The question here was which of the 11 films with (100) faces reaches an electron affinity of 4.21 eV to within 0.03 eV. I used PBE in VASP and calculated the candidates one after the other.

For each candidate, the band gap is known from earlier calculations, as shown in the following table.

| candidate | crystal structure | film | band gap (eV) |
|---|---|---|---|
| MgCd3HgTe5(100) | Imm2 | 4.7 Å | 1.6 |
| InCuSe2(100) | Pmn2_1 | 8.3 Å | 0.4 |
| AlGa4P5(100) | Imm2 | 3.9 Å | 2.0 |
| HfO2(100) | P4_2/mnm | 7.3 Å | 3.8 |
| Sc2GeTe2Se2(100) | Imm2 | 5.7 Å | 0.7 |
| MgZn2SeS2(100) | I-4m2 | 4.0 Å | 2.7 |
| GaInN2(100) | Pmn2_1 | 8.5 Å | 0.7 |
| SiO2(100) | rutile | 6.3 Å | 4.6 |
| GaAlAs2(100) | C2 | 14.2 Å | 0.9 |
| Zn3SO2(100) | Imm2 | 3.5 Å | 2.5 |
| InTe(100) | I4/mcm | 8.6 Å | 0.7 |

Since earlier results for films with (100) faces show that a larger band gap mostly means a smaller electron affinity, I used the band gap to decide where to look next.

1. I started with HfO2(100), which gave 3.75 eV.
2. To bring the result up, I went to Zn3SO2(100), which has a smaller band gap (2.5 eV). Its result was 3.70 eV.
3. For Zn3SO2(100), the value went in the wrong direction, which shows that the band gap alone does not decide the result. I kept on with the search. Since the result was below the target, I moved to a smaller band gap and tried GaAlAs2(100) (0.9 eV), which gave 4.23 eV.

This crystal is the one I was looking for, so the search ended there.